### Search for a specified mean nearest-neighbour distance among crystals of space group Pa-3

Calculations with LDA in SIESTA 5.4.2 are used to search 13 crystals of space group Pa-3 for a mean nearest-neighbour distance of 2.01 Å, within 0.02 Å. One candidate is calculated at a time. The mean atomic masses of the candidates are known beforehand and are tabulated below.

```
candidate  mean atomic mass (u)
ZrSe2                      83.1
PbO2                       79.7
HfS2                       80.9
PdTe2                     120.5
ZrTe2                     115.5
ZrS2                       51.8
GeS2                       45.6
PtS2                       86.4
RuSe2                      86.3
MgF2                       20.8
HfSe2                     112.1
TiS2                       37.3
IrSe2                     116.7
```

Within crystals of space group Pa-3, earlier results show a larger mean nearest-neighbour distance for most of those with a higher mean atomic mass. This serves as a guide in choosing among the candidates. The first candidate is RuSe2, whose mean nearest-neighbour distance comes out as 2.46 Å. To lower the result, the next crystal has a lower mean atomic mass: MgF2, at 20.8 u. Its calculation gives 2.00 Å. The crystal sought has thus been found after two runs.